The aim was to find which of 14 crystals of space group P3m1 had a minimum direct gap of 1.0 eV, within 0.1 eV. The minimum direct gap was calculated for one candidate at a time with HSE03 in VASP. The crystal structures had been relaxed with PBE beforehand.

The candidates, with their mean atomic mass as already known:

| candidate | mean atomic mass (u) |
|---|---|
| Al2AsP | 39.96 |
| Al2GaAsP2 | 43.43 |
| Zn2Cd4TeS5 | 72.36 |
| AlIn3Sb4 | 107.31 |
| ScGaInN3 | 45.25 |
| AlIn3As4 | 83.89 |
| ScAlN2 | 24.99 |
| LaLuO3 | 72.38 |
| Al3As2P | 43.63 |
| AlIn3P4 | 61.92 |
| ScBN2 | 20.95 |
| Ga3AsP2 | 57.67 |
| LaAlO3 | 42.78 |
| AlIn3N4 | 53.43 |

Among crystals of space group P3m1, earlier results had shown that the minimum direct gap was mostly smaller where the mean atomic mass was higher. The candidates were picked with this in mind. The first candidate was Ga3AsP2, with a minimum direct gap of 1.7 eV. The value was above the target. A higher mean atomic mass was needed, and Zn2Cd4TeS5, at 72.36 u, gave 1.0 eV. The crystal sought had been found, after two runs.